**Finding a wanted density of states near the Fermi level among crystals that contain ruthenium**

Find one of 13 crystals that contain ruthenium whose density of states near the Fermi level is 1.252 states/eV per atom, within 0.040 states/eV per atom. You compute the candidates one after another using RPBE in SIESTA 5.4.2. For each candidate we already know the mean nearest-neighbour distance from previous calculations, as the table shows.

| candidate | mean nearest-neighbour distance (Å) |
|---|---|
| TiCuRuW (P4mm) | 2.63 |
| CaRuO3 (cubic perovskite) | 2.14 |
| NbRu (P4/mmm) | 2.77 |
| Ru3Mo2 (R-3m) | 2.75 |
| ZrRuPb2O6 (P4mm) | 2.16 |
| RuMo (R-3m) | 2.77 |
| TaRu (P4/mmm) | 2.77 |
| NbAlRu2 (Heusler) | 2.69 |
| HfTiRuN3 (P3m1) | 2.17 |
| NiPtRu2 (P4/mmm) | 2.67 |
| TaCoIrRu (Pmmm) | 2.71 |
| RuO2 (rutile) | 1.97 |
| TaRhRu2 (P4/mmm) | 2.76 |

For crystals that contain ruthenium, previous calculations show that mean nearest-neighbour distance and density of states near the Fermi level mostly rise together. A larger mean nearest-neighbour distance thus points to a higher density of states near the Fermi level, and we choose accordingly.

The search begins with TaCoIrRu. The calculation yields a density of states near the Fermi level of 0.895 states/eV per atom. The value is too low. Next is NbRu, whose mean nearest-neighbour distance of 2.77 Å is larger, and the result is 1.236 states/eV per atom. The value is close enough to 1.252 states/eV per atom, so this crystal is the answer.